We look for the biaxial strain in the (001) plane at which NbP (I4_1md) has a mean nearest-neighbour distance of 2.5256 Å, within 0.0020 Å, using PBEsol calculations in Quantum ESPRESSO. Calculations are available only at the following settings: -2, -1, 0, +1 and +2 %.

At 0 %, the result is 2.5178 Å. The value so far is too low. Since stretching a crystal usually moves its atoms apart, the next run moves to +1 %, which gives 2.5247 Å. This lies within the tolerance of the target, so the search ends after two runs.